The goal is the biaxial strain in the (001) plane that brings the band gap of SnSiO4 (Pc) to 2.79 eV, within 0.02 eV. We calculate with TPSS in VASP. For this question, the data set offers runs at -2, -1, 0, +1 and +2 % and nowhere else.

The first run, at −2 %, gives 2.86 eV. A value that is too high at the outermost setting leaves only one direction open. The search therefore tries 0 % next and obtains 2.70 eV. A straight line through the last two runs reaches the target at about −1.1 %. The nearest available setting is −1 %, which gives 2.79 eV. This lies within the tolerance, so the search stops.